Out of 13 crystals of space group R3, we want the one with a formation energy of -0.416 eV/atom, within 0.100 eV/atom. Calculations use PBE in CP2K 2026.2 and treat one candidate at a time. As a guide we use the mean atomic mass, known for all candidates and listed below.

```
candidate       mean atomic mass (u)
Zn2Cd2GeSn3O12                 48.82
MgTiGeSnO6                     35.95
Hf6W6Bi3Sb                    182.67
YScAlInO6                      37.17
HfTiGaCuO6                     45.56
CaSc2SnO6                      34.47
Mg2ZrSiO6                      26.39
Ru4SiSn3                       98.56
NaNbWO6                        43.97
Na2Nb2S3O3                     37.60
Ni4PtSi3                       64.26
Sc3GaO6                        30.06
CaSc2HfO6                      40.45
```

Among crystals of space group R3, a higher mean atomic mass has so far mostly gone with a higher formation energy. This guides the choice of the next candidate.

Our first candidate, CaSc2HfO6, gives -3.465 eV/atom. With the value too low, the next choice is Hf6W6Bi3Sb, which has a higher mean atomic mass of 182.67 u and gives 0.308 eV/atom. The value exceeds the target, so Ni4PtSi3, with a lower mean atomic mass of 64.26 u, comes next and gives -0.419 eV/atom. The search ends here, since this is the crystal we wanted.